Finding the biaxial strain in the (100) plane that gives TiSO5 (Pnma) a desired strain normal to the plane

At which biaxial strain in the (100) plane does the strain normal to the plane of TiSO5 (Pnma) come to 1.05 %, within 0.10 %? We settle this by calculations with PBE in VASP. Calculations are available only at the following settings: -1.6, -0.8, +0.8 and +1.6 %.

At +0.8 %, the first run gives -0.54 %. The value so far is too low. Since a crystal that is stretched in a plane usually gets thinner across it, the next setting to try is -1.6 %, which gives 1.11 %. This is within the tolerance, so the search ends here after two runs. If exactly 1.05 % is wanted, interpolation between the runs suggests about -1.513 %.